The aim of this part of the work was to locate the share of Ca replaced by Zn for which the mean nearest-neighbour distance of CaTe (NiAs type) equals 2.893 Å within a tolerance of 0.007 Å. The calculations were carried out with HSE12 in the unnamed code. Since runs are possible only at 0, 33.3, 50, 83.3 and 100 %, the answer is restricted to these values.

The first calculation, at 33.3 %, gives 3.091 Å.
The result lies above the target. Because one run alone does not indicate the direction of change, we carried out a second calculation at 83.3 %, which yields 2.892 Å.
This value lies within the tolerance, so the search was complete after two runs.
Interpolation between the existing runs indicates that exactly 2.893 Å corresponds to a setting of about 83.0 %.